**Finding a crystal with a chosen maximum zone-centre phonon frequency without LO shift among crystals that contain tin**

For a set of 9 crystals that contain tin, the task is to find one with a maximum zone-centre phonon frequency without LO shift of 609.46 cm⁻¹, within 10.00 cm⁻¹. Candidates are calculated one by one with optB86b-vdW in VASP 6.6.1. The table below lists the volume per atom of every candidate, taken from earlier calculations.

```json
[
  {"candidate": "In2Sn", "structure": "antifluorite", "volume per atom (Å³)": 30.979},
  {"candidate": "NiPt2Sn", "structure": "P4/mmm", "volume per atom (Å³)": 15.296},
  {"candidate": "Li2Sn", "structure": "antifluorite", "volume per atom (Å³)": 23.393},
  {"candidate": "SiSn", "structure": "Pmma", "volume per atom (Å³)": 27.149},
  {"candidate": "ThSn3", "structure": "Cu3Au type", "volume per atom (Å³)": 26.425},
  {"candidate": "CdSn3Pb2Te6", "structure": "P4/mmm", "volume per atom (Å³)": 32.200},
  {"candidate": "GeSn", "structure": "zinc blende", "volume per atom (Å³)": 29.222},
  {"candidate": "Re3SnC", "structure": "Pm-3m", "volume per atom (Å³)": 14.287},
  {"candidate": "Ca3SnO", "structure": "Pm-3m", "volume per atom (Å³)": 22.033}
]
```

Earlier results for crystals that contain tin show that those with a larger volume per atom mostly have a lower maximum zone-centre phonon frequency without LO shift. This was used to guide the choice of the next candidate.

The first candidate is CdSn3Pb2Te6, and its maximum zone-centre phonon frequency without LO shift comes out as 125.59 cm⁻¹.

The value lies below the target. The next candidate, Re3SnC, has a smaller volume per atom of 14.287 Å³ and gives 612.33 cm⁻¹.

This crystal is therefore the one the search was looking for.